For W2Mo2SeS7 (Pm), the question is what biaxial strain in the (001) plane gives a minimum direct gap of 1.861 eV, within 0.003 eV. Runs at different settings were calculated in GPAW with HSE06@PBE. The crystal structures used here had been relaxed beforehand with a different method, r2SCAN+D3(BJ). Calculations can only be carried out at the following settings: -2.4, -1.6, -0.8 and 0 %.

The search starts at 0 %, where the result is 1.870 eV. Since the first result was too high and it came from the setting at the very end of the range, the search had to move in the only direction left. This led to -0.8 %, which gave 1.855 eV. In the end, no setting meets the tolerance. The target of 1.861 eV is bracketed by the neighbouring settings -0.8 % and 0 %, of which -0.8 % is closer, giving 1.855 eV. If the result changes linearly between them, the target would be reached at about -0.48 %.